For CdPbS2 (P3m1), we need the pressure at which its band gap comes to 2.21 eV within 0.02 eV. We find it with PBE0 runs in PySCF. All crystal structures used here come from an earlier relaxation with PBE. We can run at 0, 1.5, 3 and 4.5 GPa only.

A first run at 1.5 GPa returns 2.39 eV. The value is above the target. With only one point, the direction is unclear, so we try 0 GPa and get 2.48 eV. Linearly, the last two runs point to about 4.5 GPa. Running at 4.5 GPa, the nearest available, yields 2.16 eV. The target lies between the results at 1.5 GPa and 4.5 GPa, so the next run is at 3 GPa. It gives 2.28 eV. The search ends without a match. Between the neighbouring settings 3 GPa and 4.5 GPa the results bracket 2.21 eV, but both miss the tolerance. 4.5 GPa comes closest at 2.16 eV. Interpolating linearly, the target would be reached at about 3.9 GPa.